**Determination of the pressure at which NaLaHf2O6 (P4/mmm) attains a prescribed density**

The pressure at which the density of NaLaHf2O6 (P4/mmm) attains 7.50 g/cm³, to within 0.02 g/cm³, is to be determined. For this purpose, calculations are carried out with PBE using Quantum ESPRESSO 7.5. The settings open to calculation are restricted to 0, 3, 6 and 9 GPa.

The starting point is 0 GPa, for which 7.37 g/cm³ is found. Because the current result is too low and pressure raises the density, the search proceeds to 3 GPa. The value found there is 7.50 g/cm³. The tolerance is thereby met, and no further runs are needed.